### Finding the share of In replaced by Ga that gives InAs (zinc blende) a target transverse speed of sound

I searched for the share of In replaced by Ga at which the transverse speed of sound of InAs (zinc blende) comes to 3.02 km/s, with a tolerance of 0.04 km/s, running r2SCAN in the unnamed plane-wave code. Keep in mind that I can only compute at 0, 25, 50, 75 and 100 %.

My first run was at 25 %, which gives 2.42 km/s. This is below the target, but one run isn't enough to know where to go, so the second run was at 50 %, giving 2.58 km/s.

The change was in the right direction, just too small, so the next run was at 75 %, which gives 2.77 km/s. That moves toward the target but falls short, so I pushed on to 100 %. The result is 3.01 km/s. That meets the target within the tolerance, after four runs.